**Finding the share of Al replaced by Ga at which AlN (wurtzite) reaches a target heat capacity at 300 K**

The question is at which share of Al replaced by Ga the heat capacity at 300 K of AlN (wurtzite) reaches 16.9 J/(K·mol of atoms), within 0.1 J/(K·mol of atoms). This can be answered with calculations using r2SCAN in VASP. Only the following settings can be run: 0, 25, 50, 75 and 100 %.

The first run, at 50 %, gives 16.3 J/(K·mol of atoms). The result falls short of the target, but one point gives no direction. A run at 25 % gives 15.6 J/(K·mol of atoms).

Fitting a straight line to the last two runs gives roughly 71 %. Taking the nearest available setting, 75 %, the result is 16.9 J/(K·mol of atoms). That counts as a match for the target, and the search is finished after three runs.